### Target density among crystals of space group P4/mmm that contain silver

It is to be determined which of 11 crystals of space group P4/mmm that contain silver reaches a density of 9.624 g/cm³, with a tolerance of 0.300 g/cm³. The calculations are run one candidate at a time in the unnamed code, with PBEsol.

For each candidate, the mean atomic mass is known beforehand. These values are listed here.

| candidate | mean atomic mass (u) |
|---|---|
| AlCoAg2 | 75.41 |
| SrAl2Ag | 62.36 |
| InAg2Au | 131.88 |
| TaCo2Ag | 101.67 |
| Al3NiAg2 | 59.23 |
| NiCu2Ag | 73.41 |
| Al4Ni3Ag | 48.98 |
| TiAg3 | 92.87 |
| Sc2GaAg | 66.88 |
| AgRu3 | 102.77 |
| LiIn2Ag | 86.11 |

The candidates were chosen with the help of a trend seen in earlier results for crystals of space group P4/mmm that contain silver: where the mean atomic mass is higher, the density is mostly higher as well.

A first calculation for SrAl2Ag yields 4.863 g/cm³. Since the value is too low, a higher mean atomic mass is looked for. AgRu3 (102.77 u) is chosen and gives 12.037 g/cm³. Fitting a straight line to the last two results gives a mean atomic mass of about 89.18 u. So LiIn2Ag is next, at 86.11 u. Its result is 7.380 g/cm³. The linear estimate from the last two results is a mean atomic mass of about 94.14 u. The remaining candidate nearest to that is TiAg3, at 92.87 u, and it gave 9.342 g/cm³. This crystal matches the target of 9.624 g/cm³ within the tolerance and is taken as the result of the search.